### The Fermi velocity of RuMo (WC type) as a function of strain along [11-20] under uniaxial stress

At which strain along [11-20] under uniaxial stress does the Fermi velocity of RuMo (WC type) come to 5.000 ×10⁵ m/s, within 0.010 ×10⁵ m/s? We answer this with calculations using PBEsol in CP2K 2026.2. Only the settings -2, -1, 0, +1 and +2 % were available for the calculations.

The first run, at 0 %, gives 5.082 ×10⁵ m/s. This is too high, but a single point does not show the direction, so we make a second run at +1 %. The result is 4.994 ×10⁵ m/s. The result is within the tolerance, so the search is complete after two runs in total. To hit 5.000 ×10⁵ m/s exactly, interpolation between the runs suggests about +0.93 %.